We want to find the biaxial strain in the (100) plane that brings the mean nearest-neighbour distance of SiGeSn (Cm) to 2.533 Å, within 0.001 Å. The mean nearest-neighbour distance is calculated with PET-OMat-S, using UPET. The available settings are limited to 0, +0.8, +1.6 and +2.4 %, and no runs are possible between or beyond them.

A first run at 0 % gives 2.516 Å. The value so far is too low. Since stretching a crystal usually moves its atoms apart, the next run moves to +0.8 %, which gives 2.524 Å. From the last two runs, a linear estimate places the target near +1.70 %. The run at +1.6 %, the nearest available setting, gives 2.533 Å. With this result inside the tolerance, the search for 2.533 Å is complete after three runs.